Which of 11 crystals of space group I-42m has an effective electron mass of 0.925 mₑ, within 0.030 mₑ? We calculate the effective electron mass one candidate at a time with PBEsol in VASP.

Earlier calculations give the band gap of each candidate:

```
candidate,band gap (eV)
MgHfAl2O6,2.9
SrCaZr2O6,3.8
CaCu2SiTe4,0.8
CdAg2SiS4,0.9
CaHfAl2O6,3.1
CaLi2SiO4,5.3
SrHfAl2O6,3.2
NaHf2BiO6,2.4
MgZn2CdO4,0.8
BeAl2SiN4,3.3
KMg2GaS4,2.6
```

Candidates are chosen using a trend seen in earlier results for crystals of space group I-42m. Those with a larger band gap mostly show a larger effective electron mass.

Starting with CdAg2SiS4, we obtain 0.172 mₑ. The result falls short of the target. We move to a larger band gap and take SrCaZr2O6 (3.8 eV), which yields 0.907 mₑ. The result is close enough to 0.925 mₑ, and this crystal completes the search.